Using PBEsol in ABINIT, we work through 14 crystals that contain tin, one at a time, in search of an effective electron mass of 0.304 mₑ within 0.020 mₑ.

The table below collects the band gap of every candidate from earlier calculations.

\begin{tabular}{lrr}
\hline
candidate & structure & band gap (eV) \\
\hline
Si3SnO8 & Pmmm & 3.05 \\
Si5Sn3 & P-43m & 0.42 \\
Si2SnCO8 & Immm & 2.67 \\
Si2SnO6 & C2 & 3.33 \\
Cd2GeSnO6 & R3 & 0.85 \\
ZnCdSn2O6 & R3 & 1.20 \\
ZrHfSn2O8 & C222 & 3.20 \\
SnSiO4 & C2 & 3.02 \\
MgCdGeSnO6 & R3 & 1.57 \\
SiGe2SnO8 & Imm2 & 1.77 \\
HfSi2SnO8 & Immm & 2.52 \\
BaSn2PbO6 & Pmm2 & 0.98 \\
BaNaNbSnO6 & F-43m & 3.29 \\
Ca2TiSnO6 & I4/m & 3.18 \\
\hline
\end{tabular}

Earlier results establish a rule that holds for crystals that contain tin: the band gap and the effective electron mass mostly rise together. This rule steers the search.

We calculate ZnCdSn2O6 first and obtain 0.175 mₑ. This is too low, so we turn to a crystal with a larger band gap: SiGe2SnO8, with 1.77 eV, which gives 0.255 mₑ. To bring the result up, we take a crystal with a larger band gap, namely Si2SnCO8 at 2.67 eV. Its result is 0.372 mₑ. The result is too high. A smaller band gap points to HfSi2SnO8, with 2.52 eV, and the calculation gives 0.347 mₑ. None of the untried candidates has a band gap between 1.77 eV and 2.52 eV, the range in which the results so far and the search rule place the wanted crystal. The search therefore ends after four runs without finding it. The closest value belongs to HfSi2SnO8, at 0.347 mₑ.